We seek, among 12 crystals that contain calcium, a crystal with a minimum direct gap of 2.37 eV. A deviation of 0.10 eV is accepted. Each candidate is calculated separately with PBEsol, using the unnamed code. The formation energy of each candidate is known from earlier calculations. The values are listed below.

```
candidate                  formation energy (eV/atom)
Sr2Ca2BiSbO (I4mm)                             −1.657
CaMg2ZnCd2S6 (Cm)                              −1.119
Ca2SF2 (P-3m1)                                 −3.233
Ca3ZrHf2O9 (P4/mmm)                            −3.228
CaHf2PbO6 (Imm2)                               −2.981
CaTi2SnO6 (P4mm)                               −2.767
Ca3PbF8 (Pm-3m)                                −3.534
Ca3Zn2CdSe3S3 (P31m)                           −1.232
CaTiO3 (R3c)                                   −3.245
SrCaSn2O6 (Fm-3m)                              −2.214
CaTiO3 (cubic perovskite)                      −3.184
Ca6As3P (R-3m)                                 −0.901
```

Among crystals that contain calcium, a higher formation energy mostly goes with a smaller minimum direct gap. We use this to guide the search.

The starting candidate is Ca6As3P. The value obtained is 0.87 eV.

The result lies below the target. We therefore turn to a crystal with a lower formation energy: SrCaSn2O6, at −2.214 eV/atom. Its value is 1.54 eV.

The value is too low. A lower formation energy is called for, so CaTi2SnO6 comes next (−2.767 eV/atom). The result is 2.47 eV.

With this result the target is met. The search ends here.